The lattice parameter a of Ba2Zr3PbO9 (P4/mmm) should come to 4.158 Å, within 0.004 Å. I search over the pressure, with PBEsol in VASP. Only 0, 2.5, 5, 7.5 and 10 GPa can be computed, so I stay with those.

I start at 0 GPa. It gives 4.176 Å. The value so far is too high. Since pressure usually shortens the lattice parameters, I moved to 5 GPa, which gave 4.136 Å. Drawing a straight line through the last two results, I expect the target at about 2.2 GPa. At 2.5 GPa, the nearest setting, the result is 4.155 Å. This is close enough to 4.158 Å. The search ends after three runs.